There are 8 crystals of space group P31m to choose from. We want one whose formation energy is -0.2255 eV/atom, within 0.0200 eV/atom, and we calculate one candidate at a time with PBE+D3(BJ) in CP2K. Before we begin, it helps to see what is known. Earlier calculations give the following mean nearest-neighbour distances for the candidates.

```
candidate      mean nearest-neighbour distance (Å)
Si5GeC6                                     1.8869
Hg6Te3SeS2                                  2.6602
Cd3Te2Se                                    2.7298
Si5SnC6                                     1.9020
Si5PbC6                                     1.9098
Cd3Te2S                                     2.6631
Al3Ga3Sb3As2P                               2.4793
Al3Ga3Sb3AsP2                               2.4658
```

A trend from earlier results guides the choice. Among crystals of space group P31m, those whose mean nearest-neighbour distance is larger mostly have a formation energy that is lower.

1. We begin with Cd3Te2Se. Its formation energy comes out as -0.4993 eV/atom.
2. We are below the target, so the next crystal should have a smaller mean nearest-neighbour distance. Al3Ga3Sb3AsP2 fits, with 2.4658 Å, and gives -0.2359 eV/atom.

This crystal meets the target of -0.2255 eV/atom. The search took two runs.